Log: ionisation energy of PbSe (single layer) as a function of biaxial strain in its plane

Using PBEsol in GPAW, I vary the biaxial strain in its plane until the ionisation energy of PbSe (single layer) is 4.134 eV to within 0.020 eV. My runs have to be done at one of -2, -1, 0, +1 and +2 %.

First setting tried: 0 %. Result: 4.403 eV.

Too high. With a single point I cannot tell the direction, so I tried +1 % as well and got 4.521 eV.

Drawing a straight line through the last two points puts the target near −2.3 %. At −2 %, the nearest available, the result is 4.144 eV.

This is within tolerance, so the search ends after three runs.